# Finding a crystal with a set density among crystals that contain boron

I searched 10 crystals that contain boron for one with a density of 2.7 g/cm³, allowing 0.1 g/cm³ either way. The density of each candidate came from a separate PBE calculation in VASP 6.6.1.

The table below gives the mean atomic mass of each candidate, which was known in advance.

```
candidate  structure  mean atomic mass (u)
HfB3          P6/mmm                 52.73
Al4BSbP2      P4/mmm                 37.81
SiBN2         P6/mmm                 16.73
BP              Pmma                 20.89
Zn2BF           Cmmm                 40.14
Al4B3P         P-62m                 21.42
SiB             Cmcm                 19.45
Hf3B        P6_3/mmc                136.57
BaAl2B4         Cmmm                 33.50
BP         rock salt                 20.89
```

For crystals that contain boron, earlier results suggest a trend: the mean atomic mass and the density tend to rise together, so those with a higher mean atomic mass mostly have a higher density. This guides which one to pick. The search begins with SiB. Its density is 3.1 g/cm³. This is more than the target, which points toward a lower mean atomic mass. SiBN2, with 16.73 u, gives 2.7 g/cm³. That is close enough to 2.7 g/cm³, so the search stops with this crystal.